We look for a band gap of 0.97 eV, within 0.10 eV, among 8 crystals of space group F-43m. The candidates are calculated one after the other with LDA, run in GPAW 26.7.0. The atomic positions and cell shapes had already been relaxed with r2SCAN. The present calculations start from those structures. The mean atomic mass of every candidate is known beforehand and is shown below.

```
candidate,mean atomic mass (u)
MgSc4ZnSe8,64
BaSrTiNbO6,46
Li2AuSb,83
NaCaHfNbO6,43
CsTlSnCl6,74
BeSO4,18
Fe2CoGe,61
ZnAl4CdO8,30
```

Among crystals of space group F-43m, a higher mean atomic mass has mostly gone with a smaller band gap in earlier results. This helps us decide which candidate to try.

First in line is ZnAl4CdO8. The calculated band gap is 3.22 eV.

The value is above the target. We therefore choose BaSrTiNbO6, which has a higher mean atomic mass of 46 u, and obtain 0.00 eV.

A linear estimate from the last two results points to a mean atomic mass of about 41 u. Among the remaining crystals, NaCaHfNbO6 is closest at 43 u, and it yields 2.44 eV.

In all, three runs were made, and none produced the crystal we were after. The rule that steered the search, read together with these results, places the wanted mean atomic mass between 43 u and 46 u. No untried candidate has a value there. The closest was BaSrTiNbO6, at 0.00 eV.